There are 9 crystals of space group Pmm2 that contain tungsten to choose from. We want one with a longitudinal speed of sound of 5.37 km/s, give or take 0.07 km/s. Each candidate is calculated in turn with MACE-MPA-0 in MACE.

Earlier calculations supply one number per candidate: its mean nearest-neighbour distance. The table gives these numbers.

```
candidate  mean nearest-neighbour distance (Å)
TiNbW2C4                                 2.190
WMoN2                                    2.162
Co7W                                     2.469
PtIrRuW                                  2.718
PtIrWMo                                  2.740
TaPtIrW                                  2.774
TiWC2                                    2.178
HfNbW2C4                                 2.201
Ta2WMoC4                                 2.219
```

Earlier results for crystals of space group Pmm2 that contain tungsten show a pattern. Those with a larger mean nearest-neighbour distance mostly have a lower longitudinal speed of sound. This guides the choice of the next candidate.

First up is TiNbW2C4, with a longitudinal speed of sound of 7.10 km/s.

The result is above the target. We turn to a crystal with a larger mean nearest-neighbour distance: PtIrRuW, at 2.718 Å. Its result is 5.40 km/s.

That does it. PtIrRuW gives 5.40 km/s, within range of 5.37 km/s.